**Dependence of the density of states near the Fermi level of BaSi (Cmcm) on the thickness of a film with (001) faces**

This section describes how I searched for the thickness of a film with (001) faces at which the density of states near the Fermi level of BaSi (Cmcm) equals 0.43 states/eV per atom within 0.03 states/eV per atom, with calculations at the PBE level in GPAW 26.7.0. Only 6.2, 8.3, 10.4 and 12.5 Å can be used as settings.

The first run, at 8.3 Å, gives 0.94 states/eV per atom.

The first result exceeds the target. To find out which way to go, I made a second run at 12.5 Å and obtained 0.44 states/eV per atom. That is close enough to the target of 0.43 states/eV per atom, and no further runs were needed.